Goal: find the thickness of a film with (110) faces at which the band gap of MgO (rock salt) reaches 2.11 eV, within 0.04 eV. Calculations with LDA in SIESTA answer this. Runs are possible only at 4.5, 9, 13.5 and 18 Å.

The first run, at 18 Å, gives 2.24 eV. Since the first run was at the end of the range and already came out too high, the search can move in one direction only. 13.5 Å gives 2.21 eV. The last step went the right way but not far enough, so the next run is at 9 Å, further on. It gives 2.12 eV. Target reached within the tolerance after three runs, so no further runs are needed.